**Finding a given Fermi velocity within crystals that contain aluminium**

The aim is to find, among 8 crystals that contain aluminium, one with a Fermi velocity of 4.35 ×10⁵ m/s, within 0.30 ×10⁵ m/s. Candidates are calculated one by one with SCAN+rVV10 in VASP. Each candidate's mean atomic mass is known in advance and listed below.

\begin{tabular}{lr}
\hline
candidate & mean atomic mass (u) \\
\hline
AlPt (P4/mmm) & 111 \\
TiAl (P4/mmm) & 37 \\
AlFe3 (Fm-3m) & 49 \\
AlCu3 (Fm-3m) & 54 \\
Al2Co (antifluorite) & 38 \\
Al2Ru (antifluorite) & 52 \\
Al2Ir (antifluorite) & 82 \\
Al2Pt (antifluorite) & 83 \\
\hline
\end{tabular}

In earlier results for crystals that contain aluminium, those with a higher mean atomic mass mostly have a higher Fermi velocity. The choice of candidate follows this trend. The first run, on Al2Ru, yields 8.13 ×10⁵ m/s. Since the result lies above the target, TiAl comes next, with a lower mean atomic mass of 37 u. Its value is 4.17 ×10⁵ m/s. This is the crystal the search was looking for.